At which share of Si replaced by Ge does the Young's modulus of Si (diamond) attain 136 GPa, within a tolerance of 2 GPa? This question is addressed by r2SCAN calculations in GPAW. In the present work, only the settings 0, 25, 62.5, 87.5 and 100 % were accessible to calculation.

At 0 %, the first result is 166 GPa. A result that is too high at the outermost setting leaves only one direction open. The subsequent run therefore used 62.5 %, for which the value was 146 GPa. Moving further in the same direction, a run at 87.5 % is performed, giving 136 GPa. The value thus meets the target of 136 GPa within the stated tolerance, and the search ends here after three runs.